Here is the question. Which of these 11 crystals of space group I-42m has a formation energy of -2.83 eV/atom, within 0.10 eV/atom? We calculate the formation energy one candidate at a time, with PBE in VASP.

The table below lists the mean nearest-neighbour distance for each candidate. These values come from earlier calculations.

```
candidate   mean nearest-neighbour distance (Å)
TiAu4S4                                    2.44
BaZrAl2Se6                                 2.66
Li3BiTe4                                   2.76
CoCu2SnS4                                  2.30
ZrAu4S4                                    2.52
Hf3NbO8                                    2.04
HfAu4S4                                    2.51
BaZr2SnO6                                  2.24
LuScAl2O6                                  1.94
HfCu4S4                                    2.35
LaSc2BiO6                                  2.16
```

For crystals of space group I-42m, a larger mean nearest-neighbour distance mostly goes with a higher formation energy. That is what earlier results show. So it guides which candidate we pick.

First up is ZrAu4S4, which gives -0.31 eV/atom. That is too high. So we want a crystal whose mean nearest-neighbour distance is smaller. We take Hf3NbO8, with a mean nearest-neighbour distance of 2.04 Å. It gives -3.20 eV/atom. Use the last two results for a linear estimate. It gives a mean nearest-neighbour distance near 2.10 Å. The best match left is LaSc2BiO6, at 2.16 Å, which gives -2.86 eV/atom. That result falls inside the tolerance. The search ends here with this crystal, after three runs.